The aim here is to find at which biaxial strain in the (11-20) plane the density of BN (wurtzite) comes to 3.51 g/cm³, within 0.01 g/cm³. I answer this with PET-OMAD-S calculations in UPET. Calculations can be carried out only at the following settings: -1.6, -0.8, 0, +0.8 and +1.6 %.

My first run used +1.6 % and gave a value of 3.41 g/cm³. It is known that stretching a crystal usually lowers its density. As my value so far was too low, I moved to +0.8 %, where the calculation gave 3.46 g/cm³. From a linear estimate through the last two points, the target should lie at roughly 0.00 %. I chose 0 % as the nearest available setting, which gave 3.51 g/cm³. With this value inside the tolerance, I stopped the search after three runs in total.

All runs described above are collected below in the order in which they were made.

```
strain (%)  density (g/cm³)
1.6                    3.41
0.8                    3.46
0                      3.51
```